Of 11 crystals of four elements, I want the one whose elastic constant C11 is 132.35 GPa, within 10.00 GPa. Calculations with MACE-MPA-0 in MACE 0.3.16 are done for one candidate at a time.

For each candidate, the table below lists the volume per atom from earlier calculations.

```
candidate            volume per atom (Å³)
FeRuBi2O6 (R3)                      12.99
TaNbAl2Fe4 (R-3m)                   12.98
CdAu2Ru2Ge (P-6m2)                  16.40
Hf5NbC3N3 (P3m1)                    11.83
PaBa2LaO6 (Fm-3m)                   18.76
Mg2ZnCuO4 (P4mm)                     9.82
Na2TaNbO6 (P4mm)                    12.90
Ba3ZrRu2O9 (P4/mmm)                 14.14
MgZn5TeS5 (P3m1)                    22.06
ZnAlAsSe (R3m)                      23.50
Ba3Nb2PbO9 (P-3m1)                  16.73
```

For crystals of four elements, earlier results suggest that a larger volume per atom mostly goes with a lower elastic constant C11, and the choice of candidates follows this.

First candidate: Mg2ZnCuO4, with an elastic constant C11 of 290.25 GPa. Since the value is too high, a larger volume per atom is needed. CdAu2Ru2Ge has 16.40 Å³ and gives 221.38 GPa. The result is above the target. I turn to a crystal with a larger volume per atom, PaBa2LaO6 (18.76 Å³), which gives 204.88 GPa. Too high, so I pick MgZn5TeS5, whose volume per atom is larger at 22.06 Å³. Its result is 84.94 GPa. Summary after four runs: the search found no crystal. With 132.35 GPa as the target, the search rule and the results in hand place the wanted volume per atom between 18.76 Å³ and 22.06 Å³, and no remaining candidate has a value there. The closest result was 84.94 GPa, for MgZn5TeS5.